We sought, among 10 crystals of four elements, a crystal with an elastic constant C12 of 58 GPa, within 3 GPa. The elastic constant C12 was calculated for one candidate at a time with PET-MAD-S 1.6 in UPET.

Each candidate's volume per atom is already known from earlier calculations, and the values are tabulated as follows.

| candidate | volume per atom (Å³) |
|---|---|
| GaCuSeS (P3m1) | 20.62 |
| Al3Ga3AsN5 (P3m1) | 12.38 |
| Cs2CdPbI6 (Fm-3m) | 46.38 |
| KIn2TlC2 (P-6m2) | 21.81 |
| Tl2SnAs2S6 (P-3) | 26.07 |
| CsLaMoO5 (P4/nmm) | 18.95 |
| TaNbWC3 (I4mm) | 10.92 |
| Al3B2Sb3As2 (R3m) | 22.52 |
| Al2In4PN5 (P3m1) | 15.05 |
| Al5SbAsP3 (R3m) | 22.62 |

Previous results for crystals of four elements show a general tendency for the elastic constant C12 to be lower when the volume per atom is larger, and candidates were chosen with this in mind. The calculation for Al2In4PN5, the first candidate, gives 96 GPa. The value lies above the target. The next candidate, GaCuSeS, has a larger volume per atom of 20.62 Å³ and yields 57 GPa. This crystal meets the requirement, and no further candidates were examined.